The question is which biaxial strain in the (0001) plane brings the mean nearest-neighbour distance of SnSe2 (CdI2 type) to 2.687 Å, with a tolerance of 0.001 Å. It is answered with LDA calculations in CP2K. Only the following settings can be computed: -1.5, -1, -0.5 and 0 %.

The first run, at -1 %, gives 2.689 Å.

The value so far is too high. Since stretching a crystal usually moves its atoms apart, the next setting is -1.5 %, which gives 2.683 Å.

No setting meets the target. -1.5 % and -1 % are neighbouring settings whose results bracket 2.687 Å, but neither lies within the tolerance. The closer one is -1 %, with 2.689 Å. A straight line between the two results reaches 2.687 Å at about -1.17 %.